# Tuning the share of Li replaced by Na to reach a chosen density in Li2S (antifluorite)

Here is the question. At which share of Li replaced by Na does the density of Li2S (antifluorite) reach 1.77 g/cm³, within 0.01 g/cm³? We answer it with PET-OMAD-S calculations in UPET. There are runs at 0, 25, 50, 87.5 and 100 %. Those are the only settings we can use.

Start with 25 %. The value comes out at 1.70 g/cm³. We are below the target. To learn which way to move, we run at 50 %. The result is 1.77 g/cm³. This meets the target 1.77 g/cm³ within the tolerance. No more runs are needed.